Using GPAW with LDA, we searched for the strain along [11-20] under uniaxial stress that brought the minimum direct gap of InPO3 (R3m) to 1.108 eV, within a tolerance of 0.007 eV. Structural relaxation had been performed beforehand with rev-vdW-DF2. Only the settings -1.5, -0.75, 0, +0.75 and +1.5 % were available for the calculations.

The first run, at 0 %, gave 1.042 eV. The value so far was too low, so a second calculation was performed at +0.75 % to determine the direction. This gave 1.006 eV. A straight line through the last two runs reached the target at about −1.38 %. The nearest available setting, −1.5 %, gave 1.106 eV. The result was accordingly accepted as matching the target of 1.108 eV, and the search was stopped.